Calculations with PBEsol in VASP are used to find the pressure at which SrO (rock salt) has a change in volume per atom of −9.837 %. A deviation of up to 0.300 % is accepted. Only 3, 6, 9 and 12 GPa are possible as settings for the runs.

Starting at 3 GPa, the calculation gives −2.942 %. The result of the first run, taken at an end of the available settings, is too high. This leaves the settings on one side only. With 9 GPa, the calculation gives −7.682 %.

A straight line through the last two runs reaches the target at about 11.7 GPa. The nearest available setting is 12 GPa, which gives −9.649 %. That meets the target within the tolerance, so the search finishes with three runs.